### Screening crystals of space group P4/mmm by density

Using VASP 6.6.1 with PBE, the density is calculated for one candidate at a time, to find which of 13 crystals of space group P4/mmm has a value of 4.0 g/cm³, within 0.1 g/cm³. Each candidate's mean atomic mass is known in advance and appears in the table below.

| candidate | mean atomic mass (u) |
|---|---|
| BaAgF3 | 60.44 |
| MgZnO4 | 25.61 |
| NaCr | 37.49 |
| ZnGa2O2 | 47.36 |
| BaZrO3 | 55.31 |
| InAgS | 84.92 |
| Mg5SnN2 | 33.53 |
| B2N3O | 13.27 |
| SiB | 19.45 |
| Ti2NO | 31.43 |
| Al2Cl | 29.80 |
| AlRu5 | 88.72 |
| In2SnTe2 | 120.71 |

The choice of candidates was guided by a trend seen in earlier results for crystals of space group P4/mmm: those with a higher mean atomic mass mostly have a higher density.

For the first candidate, Al2Cl, the calculated density is 2.3 g/cm³. The result lies below the target, so BaZrO3 is tried next, as its mean atomic mass is higher (55.31 u). It gives 3.2 g/cm³. A straight line through the two latest results points to a mean atomic mass near 77.99 u. The remaining candidate closest to this is InAgS (84.92 u). The calculation yields 4.8 g/cm³. A linear estimate points to a mean atomic mass of about 70.12 u. Among the remaining crystals, BaAgF3 is closest (60.44 u). For it, 4.0 g/cm³ is found. With 4.0 g/cm³, BaAgF3 is close enough to 4.0 g/cm³, and the search ends after four runs.